Which of 11 films with (10-10) faces has an ionisation energy of 6.06 eV, within 0.10 eV? The ionisation energy is calculated for one candidate at a time, with HSE06 in VASP. The crystal structures were relaxed beforehand with a different method, PBE. Earlier calculations provide the band gap. The table shows it for each candidate.

| candidate | crystal structure | film | band gap (eV) |
|---|---|---|---|
| Y2Sc4Al3N9(10-10) | – | 8 Å, Y at the surface | 1.12 |
| LiI(10-10) | wurtzite | 7.9 Å | 5.44 |
| LaCl3(10-10) | P6_3/m | 13.2 Å | 5.74 |
| SnPb2Te2Se(10-10) | P-3m1 | 15.7 Å | 0.88 |
| MgTe(10-10) | – | 7 Å, Te at the surface | 2.19 |
| CdPbTe2(10-10) | R-3m | 7.8 Å | 1.40 |
| Sc2AlN3(10-10) | – | 8 Å, Sc at the surface | 1.61 |
| MgO(10-10) | P6_3/mmc | 15.2 Å | 4.52 |
| CdTe(10-10) | wurtzite | 16.2 Å | 1.83 |
| PbSnS2(10-10) | R-3m | 7.3 Å | 1.32 |
| Sc4Al3Ga2N9(10-10) | – | 8 Å, Ga at the surface | 0.91 |

Earlier results for films with (10-10) faces help here. In these, the ionisation energy is mostly higher when the band gap is larger.

We begin with Sc4Al3Ga2N9(10-10) and get 5.79 eV.

The value is too low. A larger band gap should help, so we try PbSnS2(10-10) (1.32 eV). It gives 5.40 eV.

This is further from the target, not closer. So the band gap is not the only factor. We go on with the search after PbSnS2(10-10). With the value below the target, a candidate with a larger band gap is needed, and MgTe(10-10) (2.19 eV) gives 6.12 eV.

This crystal fits. The search stops here.